The task is to find which of 13 crystals of space group Pm has a mean nearest-neighbour distance of 2.155 Å, to within 0.020 Å. Calculations with PBEsol in the unnamed code give the mean nearest-neighbour distance of one candidate at a time. The known mean atomic mass of the candidates is collected in the following table.

| candidate | mean atomic mass (u) |
|---|---|
| ZrHfTi2Si4 | 60 |
| Al2Ga4SbAs5 | 69 |
| NiAg2Sn | 98 |
| Ni5Pt2IrSi8 | 69 |
| Nb3Ir3Si2GeSn | 110 |
| Hf2TiGeO8 | 50 |
| Al4Ga2Sb3As2P | 66 |
| PdRu3Si2Ge2 | 76 |
| AlGaIn2SbAs3 | 84 |
| MnPb3Te2Se2 | 136 |
| Sc3B5As8 | 49 |
| AlGa2InSb2As2 | 84 |
| Co3PdSi2Ge2 | 61 |

Among crystals of space group Pm, a higher mean atomic mass mostly goes with a larger mean nearest-neighbour distance, as earlier results show. The search uses this to pick candidates.

The search starts with MnPb3Te2Se2, whose mean nearest-neighbour distance comes out at 2.822 Å. That is too high, so the next candidate has a lower mean atomic mass: Al4Ga2Sb3As2P, at 66 u. It gives 2.493 Å. To bring the result down, the next candidate is Sc3B5As8, whose mean atomic mass of 49 u is lower. It gives 2.149 Å. The search therefore ends with this crystal, after three runs.